Question: at which pressure does the basal-plane product of resistivity and mean free path of In (I4/mmm) reach 6.90 ×10⁻¹⁶ Ω m², within 0.04 ×10⁻¹⁶ Ω m²? Calculations with PBE in VASP 6.6.1 are used to answer it. For this search, runs are limited to 0, 1, 2, 3 and 4 GPa.

The search starts at 3 GPa, which gives 6.69 ×10⁻¹⁶ Ω m². Since the value is too low and its dependence on the setting is not yet known, a second run is made at 1 GPa. It gives 7.11 ×10⁻¹⁶ Ω m².

A straight line through the two latest results gives about 2.0 GPa. The nearest setting that can be used is 2 GPa. It gives 6.89 ×10⁻¹⁶ Ω m². This meets the target of 6.90 ×10⁻¹⁶ Ω m² within the tolerance, and the search is complete after three runs.